Calculations with MACE-MPA-0 in MACE were used to establish the biaxial strain in the (001) plane at which SiSn (C2/c) attained a mean nearest-neighbour distance of 2.5076 Å, with a tolerance of 0.0008 Å. The grid of settings comprised -1, -0.5, 0, +0.5 and +1 % only.

Starting at -1 %, we obtained 2.4954 Å.

The run so far had given a value that was too low. The next setting, 0 %, was taken on the side indicated because stretching a crystal usually moves its atoms apart. It yielded 2.5032 Å.

A straight line through the last two runs reached the target at about +0.56 %. The nearest available setting was +0.5 %, which gave 2.5072 Å.

This lay close enough to the target of 2.5076 Å, and the search stopped after three runs.